Determination of the pressure at which CO2 (Pbcn) attains a target density

The question addressed was at which pressure the density of CO2 (Pbcn) attains 1.861 g/cm³, within 0.030 g/cm³. It was answered by HSE06+D3 calculations performed with VASP. Runs are available at 0, 1.5, 3 and 4.5 GPa only.

The starting point was 0 GPa, for which 1.574 g/cm³ was found. So far the result is too low. It is known that pressure raises the density. Accordingly, 1.5 GPa is chosen as the next setting, and 1.805 g/cm³ is obtained. The previous change proved too small. Proceeding in the same direction, a run at 3 GPa was carried out and yielded 1.960 g/cm³. No setting reaches the target within the tolerance. The target of 1.861 g/cm³ lies between the results for the neighbouring settings 1.5 GPa and 3 GPa, but neither result is close enough. The closest is obtained with 1.5 GPa, at 1.805 g/cm³. A straight line between the two results reaches the target at about 2.0 GPa.